# Search over strain along [001] under uniaxial stress for the target minimum direct gap of TiSnS4 (I-4)

This search looks for the strain along [001] under uniaxial stress at which the minimum direct gap of TiSnS4 (I-4) comes to 0.97 eV, within 0.01 eV, using LDA in VASP. Our setup supports runs at -3, -1.5, 0, +1.5 and +3 % only.

The first run, at 0 %, gives 1.11 eV.

The value lies above the target. A single run gives no direction, so we try −1.5 % next and obtain 1.18 eV.

A linear estimate from the last two runs puts the target near +3.0 %. We run at +3 %, the closest available setting, and obtain 0.97 eV.

This value falls within the tolerance, and the search concludes.